Among 13 crystals of space group R-3m, we look for one whose minimum direct gap equals 5.2 eV, within 0.1 eV, calculating one candidate after another with HSE06@PBE in GPAW 26.7.0. All calculations use structures relaxed beforehand with PBEsol. Below, each candidate appears with its known mean atomic mass.

| candidate | mean atomic mass (u) |
|---|---|
| NaYSe2 | 67.5 |
| RhAgO2 | 60.7 |
| Sr2AsBr | 82.5 |
| SnPbF4 | 67.0 |
| ZrCdN2 | 57.9 |
| Ga2HgPb2O6 | 77.3 |
| NaBiS2 | 74.0 |
| CsLuS2 | 93.0 |
| Si5SnN8 | 26.5 |
| Ba2NCl | 81.0 |
| K4CdBi2 | 98.1 |
| Na2HCl | 20.6 |
| AgBiS2 | 95.2 |

Among crystals of space group R-3m, a higher mean atomic mass mostly goes with a smaller minimum direct gap, according to earlier results. The search uses this to choose among the candidates.

1. First, we calculate CsLuS2 and obtain 3.8 eV.
2. The result lies below the target. We move to a lower mean atomic mass and take SnPbF4 (67.0 u), which yields 4.5 eV.
3. Since the value is too low, the next choice is ZrCdN2, with a lower mean atomic mass of 57.9 u. The calculation returns 3.5 eV.
4. The value for ZrCdN2 departs from the target instead of approaching it, so the mean atomic mass alone does not guide the search reliably. Further candidates follow. To bring the result up toward the target, we choose a lower mean atomic mass: Si5SnN8 with 26.5 u, giving 3.8 eV.
5. Too low, so we turn to Na2HCl, whose mean atomic mass of 20.6 u is lower. It gives 5.2 eV.

The search therefore ends with this crystal as the one sought.